For CoSi (P2_13), the density depends on strain along [111] under uniaxial stress. The aim is a value of 6.797 g/cm³, within 0.005 g/cm³. The calculations are done with PBEsol in Quantum ESPRESSO. The settings at which a calculation may be performed are restricted to -1, 0, +1 and +2 %.

The first result is 6.826 g/cm³. It comes from the run at +1 %. So far the result was too high. It is known that stretching a crystal usually lowers its density. That pointed to +2 % as the next setting. The run gave 6.795 g/cm³. The target is met within the tolerance. That ends the search after two runs.